The maximum zone-centre phonon frequency without LO shift of crystals of space group P2/m: a search for a target value

We seek, among 10 crystals of space group P2/m, a crystal with a maximum zone-centre phonon frequency without LO shift of 246.6 cm⁻¹. A deviation of 6.0 cm⁻¹ is accepted. Each candidate is calculated separately with LDA, using SIESTA.

The table gives the mean atomic mass of each candidate. These values are known in advance.

| candidate | mean atomic mass (u) |
|---|---|
| FeCo2Ni | 58 |
| Nb3W | 116 |
| HfSnSe2S2 | 87 |
| ZrSnSe4 | 88 |
| PtReS4 | 85 |
| PtSnSe2S2 | 89 |
| In2NiCu | 88 |
| BiSbTe3 | 143 |
| ZrSnS4 | 56 |
| Y2GaInN4 | 52 |

Earlier results suggest a rule that holds for crystals of space group P2/m. Where the mean atomic mass is higher, the maximum zone-centre phonon frequency without LO shift is mostly lower. We follow this rule in choosing candidates.

The starting candidate is Y2GaInN4. The value obtained is 611.7 cm⁻¹. This is too high. The next candidate should have a higher mean atomic mass. We take BiSbTe3, with a mean atomic mass of 143 u. It gives 159.6 cm⁻¹. A linear estimate from the last two results points to a mean atomic mass near 125 u. The closest candidate left is Nb3W, with 116 u. Its value is 247.0 cm⁻¹. This crystal meets the requirement, and the search ends.